Among 15 crystals that contain fluorine, the aim is to find a crystal with a longitudinal speed of sound of 3.105 km/s, within 0.100 km/s. Each candidate is calculated in turn, using PET-MAD-S 1.6 in UPET.

Earlier calculations already provide the volume per atom for every candidate, and these values are collected in the following table.

| candidate | structure | volume per atom (Å³) |
|---|---|---|
| NaYF4 | R-3m | 13.81 |
| CuAsF4 | Cmmm | 13.55 |
| NaAgF2 | P4/mmm | 14.05 |
| KMgF3 | cubic perovskite | 12.56 |
| CaLiInF6 | P-31c | 13.24 |
| InH2F | P4/mmm | 15.03 |
| CsRbZrF6 | P3m1 | 18.47 |
| Cs3RbF4 | Pm-3m | 26.15 |
| BaSrF4 | P4/mmm | 17.96 |
| CsRbSnF6 | P3m1 | 18.05 |
| Ba4H3Cl4F | I-42m | 23.30 |
| CsRbNaScF6 | P4/nmm | 16.39 |
| Na2HF | P4/mmm | 12.58 |
| CsRbMg2F6 | P4/mmm | 14.08 |
| NaAsNF | R3m | 12.85 |

The choice is guided by earlier results for crystals that contain fluorine, where the longitudinal speed of sound is mostly lower when the volume per atom is larger. The first candidate is Na2HF, whose longitudinal speed of sound comes out as 5.755 km/s. This is too high, so the next candidate should have a larger volume per atom. The choice is Cs3RbF4, whose volume per atom is 26.15 Å³, and it gives 3.039 km/s. The result matches the target of 3.105 km/s within the tolerance, so the search stops with this crystal.